Calculations with PBE in GPAW 26.7.0 were used to establish the share of Ga replaced by Al at which Ga5InN6 (R3) attained a band gap of 2.1 eV, with a tolerance of 0.1 eV. Structural relaxation had been carried out beforehand with PBEsol, and those structures were used without change. The grid of settings comprised 0, 40, 60, 80 and 100 % only.

At 100 %, the initial calculation yielded 3.0 eV. Since the result from the extreme setting used first was too high, all remaining candidates lay on one side of it. The run with 80 % followed and yielded 2.7 eV.

According to a linear estimate based on the last two runs, the target lay at about 40 %. The next run was therefore made at 40 %, giving 2.1 eV. The result met the target of 2.1 eV within the tolerance, so no further runs were made.